Which of the crystals that contain tungsten has the wanted mean nearest-neighbour distance

The goal is to find, among 14 crystals that contain tungsten, a crystal whose mean nearest-neighbour distance is 2.492 Å to within 0.010 Å. The mean nearest-neighbour distance was computed with PBE+D3(BJ) in VASP, candidate by candidate. For each candidate, the mean atomic mass is already available:

| candidate | structure | mean atomic mass (u) |
|---|---|---|
| W2TeSe3 | Imm2 | 122.0 |
| WS2 | CdI2 type | 82.7 |
| TiWTe2Se2 | P3m1 | 107.5 |
| WMo3Se8 | Pmm2 | 92.0 |
| WMoS2O2 | P-6m2 | 62.7 |
| ZrWTeS3 | P-6m2 | 83.1 |
| CrWAs2Cl2 | P-6m2 | 76.1 |
| Re2W2SeS7 | P3m1 | 87.0 |
| W3SnTe4S4 | P3m1 | 109.1 |
| ReW3Se6S2 | Pm | 106.3 |
| ReW2MoSe8 | Pm | 106.8 |
| WMoSe4 | P-6m2 | 99.3 |
| WSnSe2N2 | P4mm | 81.4 |
| W2SeS3 | Pmn2_1 | 90.5 |

The earlier results for crystals that contain tungsten point to a trend: a higher mean atomic mass mostly goes along with a larger mean nearest-neighbour distance. That's what guides the choice here.

1. Starting with WMo3Se8, the calculated mean nearest-neighbour distance is 2.529 Å.
2. Since the result is above the target, I picked a crystal with a lower mean atomic mass, Re2W2SeS7 with 87.0 u, and got 2.410 Å.
3. From the last two results, a linear estimate gives a mean atomic mass of about 90.4 u. Of the remaining crystals, W2SeS3 is nearest with 90.5 u. Its result is 2.428 Å.

After three runs, I have to report that the search came up empty. The results and the search rule both point to a mean atomic mass somewhere between 90.5 u and 92.0 u, and there's no untried candidate in that interval. WMo3Se8's value of 2.529 Å was the nearest we got.